Which pressure brings the lattice parameter a of Na2HgGeO4 (Pmm2) to 3.007 Å, within 0.002 Å? SevenNet-0+D3(BJ) calculations in SevenNet 0.13.0 give the answer. The only available settings are 0, 1.5, 3 and 4.5 GPa.

Starting at 0 GPa gives 3.040 Å. The value so far is too high. Since pressure usually shortens the lattice parameters, the next run uses 3 GPa, which gives 3.017 Å. From the last two runs, a straight line points to about 4.3 GPa. Running at the nearest setting, 4.5 GPa, gives 3.007 Å. This meets the target of 3.007 Å within tolerance, and no further runs are needed.